Adjusting the density of Nb2AsP (Imm2) by biaxial strain in the (100) plane

We want to find the biaxial strain in the (100) plane at which the density of Nb2AsP (Imm2) comes to 7.49 g/cm³, to within 0.01 g/cm³, and use PBEsol calculations in Quantum ESPRESSO for this purpose. The calculations can only be run at the following settings: -1, 0, +1 and +2 %.

Our first run is at 0 %. It gives 7.40 g/cm³.

As stretching a crystal usually lowers its density, and the present value is too low, the search moves towards −1 %. With this setting we obtain 7.49 g/cm³. Since this lies within the tolerance, no further runs are needed. In total the search took two runs.